The question now is which of 13 crystals of space group Pmm2 has a maximum zone-centre phonon frequency without LO shift of 177.34 cm⁻¹, to within 20.00 cm⁻¹. I calculate the maximum zone-centre phonon frequency without LO shift with MACE-MPA-0 in MACE, one candidate at a time. I start from the mean nearest-neighbour distance of the candidates, which is known from earlier calculations:

| candidate | mean nearest-neighbour distance (Å) |
|---|---|
| GaInSbAs | 2.62 |
| Fe2Co3Ni2Pd | 2.52 |
| TaNb3P4 | 2.51 |
| TaAlCo5Ru | 2.53 |
| GaIn3Sb4 | 2.78 |
| CdCuSeS | 2.39 |
| GaInAsP | 2.51 |
| In3Cu4Sn | 2.63 |
| Mg2TiSnO6 | 1.94 |
| YTaPb2O6 | 2.08 |
| Ga2In2Te3Se | 2.94 |
| MnFe2Co4Ni5 | 2.50 |
| FeCoNi2 | 2.50 |

I rely on a pattern seen earlier for crystals of space group Pmm2: those with a larger mean nearest-neighbour distance mostly show a lower maximum zone-centre phonon frequency without LO shift.

1. The first candidate is Mg2TiSnO6. It gives 860.06 cm⁻¹.
2. The result is too high. The next candidate should have a larger mean nearest-neighbour distance, so I take GaIn3Sb4, with 2.78 Å, and obtain 191.16 cm⁻¹.

That is within the tolerance, so this is the crystal I was looking for.